This search goes through 8 crystals that contain aluminium, one at a time, until one shows an effective hole mass of 2.4 mₑ within 0.1 mₑ. Method: PBEsol+D3 in SIESTA. The crystal structures had been relaxed with r2SCAN before these calculations.

Earlier calculations give the minimum direct gap of every candidate:

```
candidate         minimum direct gap (eV)
AlGaAg2Te4 (I-4)                     0.75
Al2SiO5 (P-1)                        5.75
AlGaAg2S4 (I-4)                      1.64
AlGaAg2Se4 (I-4)                     0.88
AlGa2In3P6 (Pm)                      1.15
AlGa3As3P (Cm)                       1.04
Al2Ga3InN6 (R3)                      2.05
Al2In3P5 (I-4m2)                     1.24
```

In crystals that contain aluminium, minimum direct gap is a useful guide, since earlier results mostly pair a larger minimum direct gap with a larger effective hole mass.

Starting with Al2Ga3InN6: 0.5 mₑ. That is below the target, so the next candidate should have a larger minimum direct gap: Al2SiO5, whose minimum direct gap is 5.75 eV. It gives 2.4 mₑ. The calculation for Al2SiO5 gives 2.4 mₑ, which meets the target. Total: two runs.